### Adjusting strain along [0001] under uniaxial stress to obtain a given minimum direct gap for ScAlInN3 (P3m1)

Aim: the strain along [0001] under uniaxial stress that brings the minimum direct gap of ScAlInN3 (P3m1) to 3.49 eV, within 0.02 eV. Method: G0W0@PBEsol in VASP 6.6.1. For the structures, I used those obtained earlier by relaxation with PBEsol. The set of settings I can compute is fixed to 0, +1, +2 and +3 %, and no other setting can be checked.

I begin with a run at +3 % and obtain 3.26 eV. +2 % is my second choice: the first run sat at one end of the available settings and returned a value that was too low, so the remaining options all lie on one side. The run with +2 % gives 3.39 eV. Drawing a straight line through the last two runs puts the target at roughly +1.2 %. I take +1 %, the nearest available, and get 3.49 eV. That meets the target of 3.49 eV within the tolerance, and the search ends after three runs.

The following table records each of the runs above, in the order in which they were made.

```
strain (%)  minimum direct gap (eV)
3                              3.26
2                              3.39
1                              3.49
```